# Screening crystals of space group Pm by their mean nearest-neighbour distance

The task is to find, among 14 crystals of space group Pm, one with a mean nearest-neighbour distance of 2.431 Å (within 0.030 Å). Candidates are calculated one by one using PET-OMat-S in UPET. The mean atomic mass of each candidate is known in advance and listed here.

| candidate | mean atomic mass (u) |
|---|---|
| Fe3CoSe2S2 | 56.1 |
| Ga4TeSeS2 | 68.7 |
| Ga3InN4 | 47.5 |
| Hf3VB4 | 78.7 |
| Si9Ge7 | 47.6 |
| AlGaIn2N4 | 47.8 |
| Zn4Te2SeS | 78.5 |
| Li2Sb2SeS3 | 54.1 |
| GeSn5N8 | 55.6 |
| Be2Ge2As3P | 52.4 |
| In2Ag3Au | 125.0 |
| Zn3Pt3Sn2 | 127.3 |
| AlGa2As3 | 65.2 |
| ZrV3Si4 | 44.5 |

The choice is guided by earlier results for crystals of space group Pm. There, crystals with a higher mean atomic mass mostly had a larger mean nearest-neighbour distance. For Zn3Pt3Sn2, the first candidate, the calculation gives 2.668 Å. That is too high, so next is a crystal with a lower mean atomic mass. This is In2Ag3Au, at 125.0 u, and it gives 2.961 Å. The rule of thumb fails for In2Ag3Au, whose result moved away from the target. The mean atomic mass is clearly not the whole story. Since the result is too high, we turn to Zn4Te2SeS, which has a lower mean atomic mass (78.5 u). It gives 2.483 Å. The linear estimate is a mean atomic mass of about 73.4 u. Ga4TeSeS2, whose mean atomic mass is 68.7 u, comes nearest and gives 2.414 Å. This is the one. No further candidates are needed.